The aim is a crystal with a surface energy of 0.348 J/m², within 0.040 J/m², chosen from 13 films with (11-20) faces. Candidates are calculated one by one with PBE in VASP.

I start from the mean nearest-neighbour distance of the candidates, which is known from earlier calculations:

```
candidate	crystal structure	film	mean nearest-neighbour distance (Å)
CoPtO2(11-20)	R-3m	4.3 Å	1.8876
LiBiO3(11-20)	R-3c	10.9 Å	1.9715
MgCdSe2(11-20)	P3m1	6.5 Å	2.5701
Cd3TeSe2(11-20)	P3m1	9.0 Å	2.6677
LaYO3(11-20)	P3m1	9.5 Å	2.2561
Al3Ni(11-20)	R-3m	8.6 Å	2.4919
Mg2SeS(11-20)	P3m1	6.2 Å	2.4385
B3SbP2(11-20)	P3m1	5.1 Å	1.9743
Mg4SiGe(11-20)	R-3m	9.0 Å	2.7148
GeSnC2(11-20)	R3m	6.8 Å	1.7709
AgSbTeSe(11-20)	P3m1	6.4 Å	2.6769
AlIn4As3P2(11-20)	R3m	8.5 Å	2.5433
In5As2P2N(11-20)	R3m	6.2 Å	2.4576
```

I rely on a pattern seen earlier for films with (11-20) faces: those with a larger mean nearest-neighbour distance mostly show a lower surface energy. To begin, I calculate LaYO3(11-20) and obtain a surface energy of 1.039 J/m². The result is too high. The next candidate should have a larger mean nearest-neighbour distance, so I take AgSbTeSe(11-20), with 2.6769 Å, and obtain 0.226 J/m². A linear estimate from the last two runs gives a mean nearest-neighbour distance of about 2.6138 Å. The closest candidate still available is MgCdSe2(11-20), at 2.5701 Å, and it comes out at 0.340 J/m². MgCdSe2(11-20) meets the target of 0.348 J/m² with 0.340 J/m², after three runs.